# Al3SbAs2 (Imm2): adjusting the share of Al replaced by Ga to match a given density

The task: find the share of Al replaced by Ga at which Al3SbAs2 (Imm2) has a density of 5.121 g/cm³, give or take 0.070 g/cm³. Each trial is a PET-OMat-S calculation run in UPET. For this exercise, a calculation can be done at 0, 16.7, 50, 83.3 and 100 %, but not in between or beyond these values.

As a starting point we take 83.3 %, which gives 4.941 g/cm³. Since the result is too low and one point says nothing about the trend, we also try 100 %. This gives 5.161 g/cm³. That is within the tolerance of the target, so no further runs are needed. To hit 5.121 g/cm³ exactly, interpolation between the runs suggests a setting of about 97.0 %.